Among 14 crystals of two elements, which one reaches a Fermi velocity of 5.2 ×10⁵ m/s within 0.3 ×10⁵ m/s? The Fermi velocity is calculated for a single candidate at a time, using PBE in GPAW 26.7.0.

For each candidate, the volume per atom is available from previous calculations and is listed below.

| candidate | volume per atom (Å³) |
|---|---|
| Ni2Pt (CdI2 type) | 12.814 |
| NiB (CsCl type) | 7.975 |
| MgZn (WC type) | 18.547 |
| PtGe2 (I4/mmm) | 17.547 |
| NbMo (R-3m) | 17.282 |
| V2Mn (CdI2 type) | 12.401 |
| CuRh3 (P-6m2) | 13.817 |
| InSb (P4/mmm) | 27.894 |
| Pd2Si (I4/mmm) | 15.747 |
| RhRu (C2/m) | 13.934 |
| HfC2 (P6/mmm) | 9.712 |
| Co2Cu (I4/mmm) | 11.345 |
| TaSi (Cmmm) | 15.862 |
| MgZn (R-3m) | 18.811 |

For crystals of two elements, earlier results suggest that the Fermi velocity is mostly higher where the volume per atom is larger. We let this guide the search.

1. The first candidate is NbMo, and its Fermi velocity comes out as 5.7 ×10⁵ m/s.
2. That is too high, so next comes a crystal with a smaller volume per atom: TaSi, whose volume per atom is 15.862 Å³. It gives 8.2 ×10⁵ m/s.
3. With TaSi, the result went away from the target, contrary to the rule of thumb. Clearly the volume per atom is not the whole story, but we continue. To bring the result down, we choose Co2Cu, whose volume per atom is smaller at 11.345 Å³. The calculation gives 3.3 ×10⁵ m/s.
4. The straight line through the last two results meets the target at a volume per atom of about 13.096 Å³, so Ni2Pt, with 12.814 Å³, comes next. It gives 2.8 ×10⁵ m/s.
5. Ni2Pt takes us further from the target, which the rule of thumb does not predict. The volume per atom alone does not decide the outcome, so the search goes on. To bring the result up, we choose Pd2Si, whose volume per atom is larger at 15.747 Å³. The calculation gives 7.1 ×10⁵ m/s.
6. A straight line through the last two results puts the target at a volume per atom of about 14.451 Å³. Of the candidates left, RhRu comes nearest (13.934 Å³), and it gives 5.0 ×10⁵ m/s.

This crystal meets the target of 5.2 ×10⁵ m/s within the tolerance, which ends the search after six runs.